**Al (fcc): bulk modulus as controlled by pressure**

Using PET-OMAD-S in UPET, the pressure was adjusted from run to run to bring the bulk modulus of Al (fcc) to 111.6 GPa, within 2.0 GPa. The available settings are limited to 0, 3, 6 and 12 GPa.

The search begins at 12 GPa, which yields 124.0 GPa.

The first run used a setting at one end of the available range, and its value was too high. Only settings on one side therefore remain, and the next is 3 GPa, which gives 91.0 GPa.

From a linear estimate the target should lie at roughly 8.6 GPa. The run is made at 6 GPa, the closest available setting, and returns 110.7 GPa.

That lies close enough to 111.6 GPa, and the search stops after three runs.

The table below lists every run described above, in the order in which they were carried out.

| pressure (GPa) | bulk modulus (GPa) |
|---|---|
| 12 | 124.0 |
| 3 | 91.0 |
| 6 | 110.7 |